The band gap of Y2Sc3N5 (C2/m) should come to 0.779 eV, within 0.050 eV. The question is which share of Y replaced by Ga achieves this. Runs with PBEsol in Quantum ESPRESSO 7.5 are used to find out. Only 0, 25, 50, 75 and 100 % can be used. Other settings are not available for runs.

The opening run uses 0 %. It yields 0.000 eV. The first run used the setting at one end of the range. Its value was too low. Only settings on one side remain. The next run uses 25 %. It gives 0.254 eV.

A linear estimate from the last two runs points to about 77 %. The closest setting that can be used is 75 %. The result there is 0.799 eV. The target is met. The search ends here, after three runs.